Calculations with PBEsol in Quantum ESPRESSO were used to find the strain along [001] under uniaxial stress giving ZrTi7N8 (P2/m) a volume per atom of 9.68 Å³, within 0.01 Å³. The set of settings was fixed in advance at 0, +1.2, +2.4 and +3.6 %, so runs could be made at these values only.

The search began at +3.6 %, which gave 9.79 Å³. So far the value had been too high. It is known that stretching a crystal usually gives it more volume. On that basis +2.4 % was chosen next, and it gave 9.73 Å³. From the last two runs, a linear estimate pointed to about +1.4 %. At +1.2 %, the nearest setting available, the result was 9.68 Å³. The value lay within the tolerance, which ended the search.

Each run described above appears below, in the order in which it was made.

```
strain (%)  volume per atom (Å³)
3.6                         9.79
2.4                         9.73
1.2                         9.68
```